A crystal with an effective hole mass of 1.701 mₑ, within 0.100 mₑ, is sought among 17 crystals that contain caesium. One candidate at a time is calculated with PBEsol in GPAW.

Previous calculations give the band gap of all candidates. They are shown in the following table.

```
candidate	structure	band gap (eV)
Cs3Bi7Se12	Cm	0.532
CsK3S6	Cm	1.285
CsGeI3	R3m	0.384
CsPt2Se3	R-3m	0.998
Cs2TeBr3Cl3	R3m	2.221
CsMgSb	P4/nmm	0.772
Cs2LiInCl4	P4mm	2.872
CsGeI2Cl	Pmmm	1.659
CsGaS2	C2/c	3.096
Cs3Bi	Fm-3m	0.413
Cs2AgSbBr6	Fm-3m	0.625
CsPt2Te3	R-3m	0.582
CsRb3Ba4I12	Pm	3.561
CsKSe3	Cm	0.625
Cs2PtS2	Immm	1.129
Cs2LiVS4	Fddd	1.556
Cs4Sn3PbCl12	Im-3m	0.794
```

Earlier results for crystals that contain caesium show that those with a larger band gap mostly have a larger effective hole mass. This guides the choice among the candidates. Candidate 1 is CsPt2Se3. Its effective hole mass is 1.053 mₑ. This result is too low, so the next candidate should have a larger band gap. It is CsGeI2Cl, with a band gap of 1.659 eV, and gives 0.335 mₑ. The value for CsGeI2Cl went the wrong way. This shows that the band gap is not the only factor. Since the value is too low, Cs2LiInCl4 is taken next for its larger band gap of 2.872 eV. The result is 2.871 mₑ. Drawing a straight line through the last two results gives a band gap near 2.312 eV. Cs2TeBr3Cl3, with a band gap of 2.221 eV, is the nearest candidate left and yields 1.704 mₑ. This value is within the tolerance. The search ends with this crystal, after four runs.